The aim is to find the biaxial strain in the (001) plane at which the mean nearest-neighbour distance of FeNiO2 (P4/mmm) reaches 2.1226 Å, within 0.0020 Å. This is determined by calculations with MACE-MPA-0 in MACE. Calculations can be carried out only at the following settings: -2.25, -1.5, -0.75 and 0 %.

At -0.75 %, the first run yields 2.1387 Å. At this stage the result was too high. It is known that stretching a crystal usually moves its atoms apart. Accordingly, the search moved to -2.25 %, where the calculated value was 2.1064 Å. A straight line through the last two runs reaches the target at about -1.50 %. The nearest available setting, -1.5 %, gives 2.1225 Å. This satisfies the tolerance. In total the search comprised three runs.